Pressure as a control on the lattice parameter a of TiSi2SnO8 (P3)

Using PBEsol in ABINIT 10.8.3, the pressure is varied until the lattice parameter a of TiSi2SnO8 (P3) lies within 0.020 Å of 5.164 Å. Runs are possible at 0, 1.5, 3 and 4.5 GPa only, so the answer has to be one of these settings.

At 0 GPa, the first run yields 5.300 Å. With the value too high, the choice of the next setting follows from the fact that pressure usually shortens the lattice parameters. It is 3 GPa, with a result of 5.069 Å. According to a straight line through the two latest runs, the target should be met near 1.8 GPa. The nearest setting, 1.5 GPa, gives 5.176 Å. With this value inside the tolerance, the search stops after three runs.